## Screening crystals that contain gallium by minimum direct gap

Here, 10 crystals that contain gallium are candidates. One of them should have a minimum direct gap of 0.421 eV, within 0.040 eV. The candidates are calculated one by one with PBEsol, using VASP.

Values of mean nearest-neighbour distance from earlier calculations are available for all candidates. They are shown here.

\begin{tabular}{lrr}
\hline
candidate & structure & mean nearest-neighbour distance (Å) \\
\hline
Al4Ga2Sb3As3 & Cm & 2.51 \\
YAl2Ga2InSb6 & Cm & 2.69 \\
Ga3AlAs4 & P-4m2 & 2.45 \\
Y5GaN6 & P-6m2 & 2.25 \\
AlGa2In2P5 & Cm & 2.39 \\
Al2GaInN4 & R3m & 1.93 \\
Al3Ga4P3N4 & Cm & 2.02 \\
BaLiGaP2 & I-4m2 & 2.63 \\
Al2Ga2AsN3 & Fmm2 & 1.99 \\
GaBSeO2 & Ima2 & 1.71 \\
\hline
\end{tabular}

Earlier results for crystals that contain gallium show that those with a larger mean nearest-neighbour distance mostly have a smaller minimum direct gap. This is used to guide the choice.

1. The first choice is Y5GaN6, with a result of 0.977 eV.
2. The value is too high. The next candidate, BaLiGaP2, has a larger mean nearest-neighbour distance (2.63 Å). For it, 0.402 eV is obtained.

This crystal meets the requirement. The search is finished after two runs.